Crystals of space group R3m that contain sulfur: screening by Debye temperature

The aim is to find, among 12 crystals of space group R3m that contain sulfur, one with a Debye temperature of 179.0 K (tolerance 6.0 K). Candidates are calculated one by one using PET-OMat-S in UPET 0.3.1.

The candidates and their previously known mean atomic mass are listed here.

| candidate | mean atomic mass (u) |
|---|---|
| MgCu4SeS4 | 48.6 |
| Cu4Se3C4SN4 | 39.2 |
| Cu3AsSe3S | 66.8 |
| Zn4SnS5 | 54.1 |
| CdCuS2 | 60.0 |
| ZnHg3Se3S | 117.0 |
| Mg5Se2S3 | 37.6 |
| Cd5Te2S3 | 91.3 |
| CrCdS2 | 57.1 |
| Hg5Te2S3 | 135.4 |
| Ni2SeS | 57.1 |
| Zn5Te2S3 | 67.8 |

Earlier results for crystals of space group R3m that contain sulfur show that those with a higher mean atomic mass mostly have a lower Debye temperature, and this guided the choice of candidates.

First candidate: Zn5Te2S3, 268.4 K. Too high. Moving to a higher mean atomic mass, the search takes ZnHg3Se3S, at 117.0 u, which returns 171.1 K. To bring the value up, a candidate with a lower mean atomic mass is needed. Cd5Te2S3, whose mean atomic mass is 91.3 u, gives 182.5 K. Cd5Te2S3 meets the target with 182.5 K, after three runs.